We searched 10 crystals that contain cobalt for one with an elastic constant C33 of 322 GPa (within 8 GPa). Candidates were calculated one after another with MACE-MPA-0 in MACE. Values of volume per atom for all candidates were available from earlier calculations:

```
candidate   structure  volume per atom (Å³)
MnCoPd6        P4/mmm                 15.03
CoNi2Pd          P3m1                 12.25
Fe7CoNi5Pd       P4mm                 11.83
FeCoSi4          R-3m                 13.00
CoRu2W          P-6m2                 13.77
TiCo2Pt2Ge      P-6m2                 14.18
LaCoPS         P4/nmm                 18.26
CoPtSi4        P4/mmm                 14.55
VCo6Si6        P6/mmm                 11.60
HfCoSi2Ge2        R3m                 16.25
```

We used a trend from earlier results for crystals that contain cobalt: those with a larger volume per atom mostly have a lower elastic constant C33.

First calculated was HfCoSi2Ge2, with an elastic constant C33 of 245 GPa. This was too low, so a crystal with a smaller volume per atom came next: CoPtSi4, whose volume per atom is 14.55 Å³. It gave 204 GPa. Against the rule of thumb, CoPtSi4 took the result further from the target. The volume per atom alone did not decide it, and we continued. Since the result was too low, we chose CoNi2Pd, with a smaller volume per atom (12.25 Å³). Its result was 325 GPa. So this was the crystal in question, found after three runs.